**Dependence of the band gap of ZrTiO4 (Pmn2_1) on biaxial strain in the (010) plane**

A search was made for the biaxial strain in the (010) plane that brought the band gap of ZrTiO4 (Pmn2_1) to 3.30 eV, within 0.01 eV, using calculations with PBEsol in GPAW 26.7.0. Runs were possible only at the following settings: -1.6, -0.8, 0, +0.8 and +1.6 %.

At −1.6 %, the initial calculation yielded 3.62 eV. Because the opening run sat at an extreme of the range and its result exceeded the target, the search continued from the one side left open. Setting −0.8 % was tried next and yielded 3.35 eV. Continuing in the same direction, the next calculation was carried out at +0.8 % and gave 3.30 eV. This met the target of 3.30 eV within the tolerance, and no further runs were made.